### Screening crystals that contain hafnium by volume per atom

To find which of 11 crystals that contain hafnium has a volume per atom of 25.75 Å³, within 0.40 Å³, we run MACE-MPA-0 calculations in MACE 0.3.16 on one candidate at a time.

Here are the candidates with their known mean atomic mass:

| candidate | structure | mean atomic mass (u) |
|---|---|---|
| Hf4CN3 | I4/mmm | 96 |
| HfFe2Si2 | Pbcm | 69 |
| Hf3SnSe8 | P2 | 107 |
| Hf2Ti3O10 | C2/m | 44 |
| HfNbW2C4 | Pmm2 | 86 |
| HfNbO4 | Pmn2_1 | 56 |
| HfTi5Sn4 | P4/m | 89 |
| ZrHf2TiO8 | I-42m | 52 |
| HfAu | CsCl type | 188 |
| Zr2Hf2CN3 | P-3m1 | 74 |
| Hf2Ti2CrN5 | Imm2 | 57 |

For crystals that contain hafnium, earlier results suggest that the volume per atom is mostly larger when the mean atomic mass is higher. We let this guide the search.

The calculation for HfTi5Sn4, the first candidate, gives 19.62 Å³. That is too low, so the next crystal should have a higher mean atomic mass: Hf3SnSe8, with 107 u. It gives 25.64 Å³. So this is the crystal we wanted, found after two runs.